Searching crystals that contain magnesium for a target bulk modulus

Target: a bulk modulus of 39 GPa, within 5 GPa. Candidates: 12 crystals that contain magnesium. Method: PBEsol in the unnamed code, one candidate per run.

The table lists the mean nearest-neighbour distance for each candidate, taken from earlier calculations.

```
candidate     structure  mean nearest-neighbour distance (Å)
Mg3Sc        Cu3Au type                                3.168
MgZnIn4O8         F-43m                                2.069
MgZnO2              R3m                                1.969
MgNi5Te6          P-31m                                2.637
Mg2Zn3TeSe4         R3m                                2.493
Li2MgSiSe3S          Cm                                2.300
Mg2TaSb3O12        Cmm2                                1.993
MgZn2Cu          P4/mmm                                2.602
Mg2Ni3B            R-3m                                2.309
MgHgTe2             R3m                                2.797
MgCu4P2        P4_2/mnm                                2.339
Mg2Sb3AsO12        Cmm2                                1.942
```

Within crystals that contain magnesium, earlier results indicate that the bulk modulus is mostly lower where the mean nearest-neighbour distance is larger. This guides which candidate comes next.

1. For Mg2Zn3TeSe4, the first candidate, the bulk modulus comes out as 53 GPa.
2. Too high, so the search moves to a larger mean nearest-neighbour distance and takes MgZn2Cu (2.602 Å), which yields 81 GPa.
3. The value of MgZn2Cu went the wrong way, so the mean nearest-neighbour distance does not settle the result on its own. The search continues. A larger mean nearest-neighbour distance should lower the result, so MgHgTe2 (2.797 Å) follows and gives 39 GPa.

With this result, the crystal sought is found after three runs.